### ZnBe2CdTe4 (Cm): share of Te replaced by Se for a specified Young's modulus

Goal: a Young's modulus of 72 GPa for ZnBe2CdTe4 (Cm), within 1 GPa, set by share of Te replaced by Se. All runs are PBEsol calculations in the unnamed code. Only the following settings are available for runs: 0, 25, 50, 75 and 100 %.

Starting at 100 % gives 84 GPa. The first run already used a setting at the end of the range, and its value came out too high. That leaves only the settings on one side of it, so the next run uses 50 %. It gives 75 GPa. A straight line through the last two runs reaches the target near 33 %. The nearest available setting, 25 %, gives 72 GPa. This is close enough to 72 GPa. The search is complete.